**Screening crystals of three elements for a target mean nearest-neighbour distance**

The target is a mean nearest-neighbour distance of 1.6778 Å within 0.0200 Å. Candidates are 12 crystals of three elements, calculated successively with PBE+U in the unnamed code.

Known values of mean atomic mass for all candidates are given below.

```
candidate         structure  mean atomic mass (u)
PbTiO3     cubic perovskite                 60.61
Nb3GeO8              P4/mmm                 39.95
YAlO3      cubic perovskite                 32.78
HfTiO4                P-4m2                 48.39
TiSiO4                  R3m                 23.32
Ce3ZrO8              P4/mmm                 53.30
Zn2TeSe               P-4m2                 84.33
WMo2Se9               P-3m1                 90.54
PbZrO3     cubic perovskite                 69.28
Hf3GeO8              P4/mmm                 61.34
MgTa2O6                Amm2                 53.58
YScO3      cubic perovskite                 36.37
```

Earlier results for crystals of three elements show that a higher mean atomic mass mostly goes with a larger mean nearest-neighbour distance, which guides the choice.

We start with Nb3GeO8, whose mean nearest-neighbour distance comes out as 2.1067 Å. To lower the result, the next candidate has a lower mean atomic mass: YAlO3 at 32.78 u, yielding 2.0104 Å. This is too high, so a crystal with a lower mean atomic mass follows: TiSiO4 (23.32 u), giving 1.6793 Å. This is the crystal sought, found after three runs.